We have 13 crystals with the cubic perovskite structure that contain oxygen and want one with a band gap of 3.52 eV, give or take 0.10 eV. The band gap is calculated with optB88-vdW, using SIESTA, for one crystal at a time. Before starting, it helps to look at what is already known. The formation energy of each candidate has been calculated before and is given below.

```
candidate  formation energy (eV/atom)
TaPbO3                          -2.46
LaGaO3                          -2.93
LaAlO3                          -3.67
SrHfO3                          -3.78
BaTaO3                          -3.40
KNbO3                           -2.88
GaBiO3                          -1.55
SrTiO3                          -3.64
YAlO3                           -3.60
SrZrO3                          -3.70
BaSnO3                          -2.56
CaTaO3                          -3.25
SrTaO3                          -3.38
```

Earlier results for crystals with the cubic perovskite structure that contain oxygen suggest a trend: a higher formation energy usually comes with a smaller band gap. The choice of candidates follows this trend.

The search starts at SrHfO3, and the band gap we obtain is 3.70 eV. The result is above the target, so the next candidate should have a higher formation energy. We take LaAlO3, whose formation energy is -3.67 eV/atom, and get 3.50 eV. This crystal is the one we were looking for, since its result lies within the tolerance of the target.